The biaxial strain in the (0001) plane required for a target Fermi velocity in WN (WC type)

We sought the biaxial strain in the (0001) plane at which the Fermi velocity of WN (WC type) reaches 7.57 ×10⁵ m/s within 0.02 ×10⁵ m/s, using LDA calculations in the unnamed plane-wave code. Calculations are available only at the following settings: -1, 0, +1 and +2 %.

We began at 0 %, which yields 7.48 ×10⁵ m/s.

The value falls short of the target. To establish the direction of change, a second calculation was performed at +1 %, yielding 7.39 ×10⁵ m/s.

A straight line through the last two runs reaches the target at about -1.0 %. The nearest available setting, -1 %, gives 7.56 ×10⁵ m/s.

This lies within the tolerance of the target value, and the search therefore stops here.